### Selecting from crystals of space group R3 by effective electron mass

Target effective electron mass 0.263 mₑ, tolerance 0.008 mₑ, among 8 crystals of space group R3. Calculations one candidate at a time, SCAN in VASP 6.6.1. Candidates and their minimum direct gap from prior calculations:

| candidate | minimum direct gap (eV) |
|---|---|
| Na2BiSbO6 | 2.178 |
| YAl3O6 | 5.883 |
| LuAl3O6 | 5.955 |
| ScAlBi2O6 | 3.314 |
| Al3InO6 | 4.536 |
| Si13Sn | 1.658 |
| Si13Ge | 1.697 |
| YAlIn2O6 | 3.034 |

Earlier results for crystals of space group R3 show that a larger minimum direct gap mostly goes with a larger effective electron mass. This guides the choice of the next candidate.

Run 1: Al3InO6. Result 0.388 mₑ. Since the value is above the target, Na2BiSbO6 follows, with its smaller minimum direct gap of 2.178 eV. It gives 0.445 mₑ. The value for Na2BiSbO6 went the wrong way. The minimum direct gap is evidently not the only factor. A smaller minimum direct gap should lower the result. Candidate Si13Sn (1.658 eV) gives 0.262 mₑ. That matches the target within tolerance. The search ends with this crystal.